Among 8 crystals that contain chromium, I looked for one with an effective electron mass of 0.6 mₑ within 0.1 mₑ, calculating the effective electron mass with PBE in the unnamed plane-wave code for one candidate at a time.

Table 1 lists the band gap of each candidate, taken from earlier calculations.

| candidate | structure | band gap (eV) |
|---|---|---|
| Ca2CrWO8 | I-4m2 | 2.8 |
| MnCr2S4 | spinel | 0.4 |
| CrAlCdS4 | Imma | 1.1 |
| Cr3AlCd2S8 | R-3m | 0.8 |
| CsLiCrO4 | F-43m | 2.9 |
| Cr2CdS4 | spinel | 0.5 |
| Zn2Cr3AlS8 | R-3m | 0.4 |
| CrAl3Cd2S8 | R-3m | 1.4 |

I chose candidates using a trend seen in earlier results for crystals that contain chromium: those with a larger band gap mostly also have a larger effective electron mass. I started the search with Cr2CdS4, whose effective electron mass came out as 0.2 mₑ. This is too low, so I turned to a crystal with a larger band gap: Cr3AlCd2S8, whose band gap is 0.8 eV. It gave 0.3 mₑ. With the result too low, I selected CrAl3Cd2S8, which has a larger band gap of 1.4 eV. It yielded 0.6 mₑ. The crystal thus meets the criterion, and the search was complete after three runs.